TiOF2 (P4/mmm): setting the change in volume per atom by pressure

This section looks for the pressure that brings the change in volume per atom of TiOF2 (P4/mmm) to -2.2 % within 0.2 %. Each run is a PBE calculation in Quantum ESPRESSO. The available settings are 1.5, 3, 4.5 and 6 GPa. Nothing in between can be computed.

At 1.5 GPa, our first calculation gives -1.2 %.

The first run, at the outermost setting, gave a value that is too high. With that, the search can only move in one direction. Next comes 4.5 GPa, with a result of -3.3 %.

Fitting a straight line to the last two points gives about 2.9 GPa. The closest setting we can use is 3 GPa, with a result of -2.2 %.

This is within the tolerance of the target, so the search stops here.